For ZrHfO4 (P-4m2), we searched for the biaxial strain in the (001) plane at which the minimum direct gap equals 4.354 eV to within 0.020 eV, using PBEsol as implemented in FLEUR MaX-R8.1. Runs could be performed only at -1.6, -0.8, 0, +0.8 and +1.6 %.

The first run, at 0 %, gives 4.317 eV.

Because the value is too low and one run gives no direction, we made a second run at -0.8 %. This yields 4.368 eV. This value is close enough to the target of 4.354 eV, and no further runs are needed.